The question is which of 14 films with (10-10) faces reaches a maximum atomic spin moment of 0.792 μB, within 0.100 μB. Each candidate is calculated in turn, with PBE in VASP 6.6.1. Earlier calculations give the mean nearest-neighbour distance of each candidate. The table lists them.

| candidate | crystal structure | film | mean nearest-neighbour distance (Å) |
|---|---|---|---|
| FeNi(10-10) | R-3m | 4.4 Å | 2.4093 |
| FeTe(10-10) | NiAs type | 10.7 Å | 2.5693 |
| CrGeTe2(10-10) | P-3m1 | 3.6 Å | 2.8291 |
| Nb2MoN3(10-10) | – | 8 Å, Mo at the surface | 2.1473 |
| MnTe(10-10) | NiAs type | 14.6 Å | 2.8156 |
| CoPd(10-10) | R-3m | 4.6 Å | 2.4546 |
| CoIr(10-10) | NiAs type | 6.9 Å | 2.5458 |
| CoPt(10-10) | R-3m | 4.7 Å | 2.4791 |
| Co4Rh(10-10) | – | 11 Å, Rh at the surface | 2.4711 |
| FePd(10-10) | R-3m | 6.3 Å | 2.5278 |
| MgNiO2(10-10) | R-3m | 5.2 Å | 1.9573 |
| Ni2Pd(10-10) | CdI2 type | 6.9 Å | 2.4525 |
| Ti3SeS2(10-10) | – | 8 Å, Se at the surface | 2.4273 |
| Co4Ru(10-10) | – | 11 Å, Ru at the surface | 2.4767 |

Among films with (10-10) faces, a larger mean nearest-neighbour distance mostly goes with a larger maximum atomic spin moment, according to earlier results. We use this to choose the next candidate. Ti3SeS2(10-10) is calculated first. The maximum atomic spin moment is 0.574 μB. The last result is too low, so the search moves to a larger mean nearest-neighbour distance. Co4Rh(10-10) (2.4711 Å) gives 1.762 μB. The result is too high. Next is a crystal with a smaller mean nearest-neighbour distance: Ni2Pd(10-10), with 2.4525 Å. It gives 0.856 μB. It meets the target of 0.792 μB within the tolerance. The search stops after three runs.